The task is to find, among 12 crystals of space group P-3m1, a crystal with a density of 5.25 g/cm³. The tolerance is 0.40 g/cm³. The calculations use PBE in the unnamed code, one candidate at a time. The table below lists the mean atomic mass of each candidate. These values are already known.

```
candidate	mean atomic mass (u)
Ni2Cu3	61.6
Na4AlO	22.5
Hg3F2	128.0
Cd5O2	84.9
Ti4Ge	52.8
NaH	12.0
PdGe6	77.5
Cs2Zr2Ru	109.9
MgNiTe2	84.5
Re	186.2
Ba3Bi2	166.0
B6I	27.4
```

Earlier results for crystals of space group P-3m1 show a pattern. Those with a higher mean atomic mass mostly have a higher density. This guides our choice among them.

The first crystal tried is Ba3Bi2. The result is 5.79 g/cm³. Since the result is too high, the next candidate has a lower mean atomic mass. It is Hg3F2, whose mean atomic mass is 128.0 u. The calculation gives 10.63 g/cm³. The result for Hg3F2 moved away from the target. This goes against the rule of thumb. So the mean atomic mass is not all that counts. The search goes on. Since the result is too high, the next candidate has a lower mean atomic mass. It is Ni2Cu3, whose mean atomic mass is 61.6 u. The calculation gives 8.92 g/cm³. The value is too high. We therefore choose a crystal with a lower mean atomic mass. That crystal is Na4AlO, with 22.5 u. It gives 1.48 g/cm³. Drawing a straight line through the two latest results gives a mean atomic mass of about 42.3 u. The nearest candidate left is Ti4Ge, with a mean atomic mass of 52.8 u. Its result is 5.10 g/cm³. Ti4Ge meets the target. Its value is 5.10 g/cm³.